Here the target is a minimum direct gap of 1.735 eV for HfWO5 (I4mm), within 0.009 eV, and the quantity we vary is the pressure. Calculations are done with PBE in VASP. Keep in mind that calculations are available only at 0, 3, 6 and 9 GPa, so the answer has to be one of these settings.

We start at 0 GPa and obtain 1.547 eV. A value that is too low at an extreme setting leaves only one direction open. Accordingly, 3 GPa was examined next, and it gave 1.601 eV. A straight line through the last two runs reaches the target at about 10.4 GPa. The nearest available setting is 9 GPa, which gives 1.736 eV. At 9 GPa we obtain 1.736 eV, which is close enough to 1.735 eV. The search took three runs.